This search runs through 10 crystals that contain arsenic one by one. It stops at a density of 5.2 g/cm³, within 0.1 g/cm³. All calculations use PET-OMat-S+D3(BJ) in UPET 0.3.1. For every candidate, the mean atomic mass is already known:

```
candidate    structure  mean atomic mass (u)
Al3B3As4P2        Amm2                  39.6
Ga3In2As5         Imm2                  81.3
CrAsO4            Cmcm                  31.8
As2Te2S           R-3m                  87.4
Si2AsP              Cm                  40.5
ZnCdAsPS6           P1                  47.6
Al5Ga3As8           Cm                  59.0
GaIn2As3          P3m1                  87.4
AlGaInAs3           P1                  72.7
AlGa2In3As6         P1                  80.0
```

The choice is guided by earlier results for crystals that contain arsenic. There, a higher mean atomic mass usually means a higher density.

The first candidate is Si2AsP. Its density comes out at 3.2 g/cm³.

The value lies below the target. A candidate with a higher mean atomic mass is needed. As2Te2S, at 87.4 u, gives 5.9 g/cm³.

The linear estimate calls for a mean atomic mass near 75.2 u. The closest remaining candidate is AlGaInAs3, with 72.7 u. The result is 4.9 g/cm³.

By a linear estimate, the target lies near a mean atomic mass of 77.1 u. The next candidate is AlGa2In3As6 (80.0 u), the closest left. It gives 5.2 g/cm³.

This crystal fits the requirement. No further candidates are needed.